## How the biaxial strain in the (100) plane is chosen to give Cd2Hg2Te3S (Pm) a wanted in-plane stress

The task is to find the biaxial strain in the (100) plane at which Cd2Hg2Te3S (Pm) has an in-plane stress of 0.56 GPa, within 0.06 GPa. For this, calculations are made with PBE+D3(BJ) in VASP 6.6.1. Runs are restricted to a fixed set of settings, namely -2.4, -1.2, +1.2 and +2.4 %.

First, the calculation is run at +1.2 %, giving 0.40 GPa. A value that is too low has been obtained. As more stretching needs more tensile stress, the next run is made at +2.4 %. This run yields 0.71 GPa. Settings +1.2 % and +2.4 % are neighbours, and their results enclose the target, 0.56 GPa. Neither of them is close enough, so the search ends without a match. The best result, 0.71 GPa, is given by +2.4 %. By linear interpolation, the target would be reached at about +1.8 %.